The aim is to find, among 11 films that contain zinc, a crystal whose ionisation energy is 4.441 eV within 0.100 eV. We calculate one candidate after another, using PBEsol in Quantum ESPRESSO.

The table below gives the band gap for each candidate, as obtained in earlier calculations.

| candidate | crystal structure | film | band gap (eV) |
|---|---|---|---|
| Zn2GeO4(110) | I-42d | 10.1 Å | 1.75 |
| Mg2ZnO3(001) | Immm | 13.5 Å | 1.49 |
| V2Zn2O7(110) | C2/m | 15.1 Å | 2.13 |
| Zn2SeS(010) | Cm | 3.9 Å | 2.94 |
| MgZn2S3(11-20) | R3m | 3.8 Å | 3.25 |
| Zn2TeSe(11-20) | P3m1 | 4.1 Å | 2.73 |
| YZnPO(11-20) | R-3m | 9.6 Å | 1.19 |
| Zn3Se2S(100) | Cmc2_1 | 5.9 Å | 2.49 |
| NaZnF3(001) | Pnma | 5.4 Å | 3.93 |
| Zn2TeS(11-20) | R3m | 6.1 Å | 1.72 |
| ZnSe2(110) | Pa-3 | 6.6 Å | 0.75 |

Within films that contain zinc, earlier results show the band gaps and ionisation energies mostly rising together, with a larger band gap usually meaning a higher ionisation energy. This is what guides our choice.

For the first candidate, YZnPO(11-20), the calculation gives 4.164 eV. That is too low, so next comes a crystal with a larger band gap: Zn2TeS(11-20), whose band gap is 1.72 eV. It gives 5.512 eV. A straight line through the last two results puts the target at a band gap of about 1.30 eV. Of the candidates left, Mg2ZnO3(001) comes nearest (1.49 eV), and it gives 4.382 eV. This is the crystal we were looking for, and the search ends here.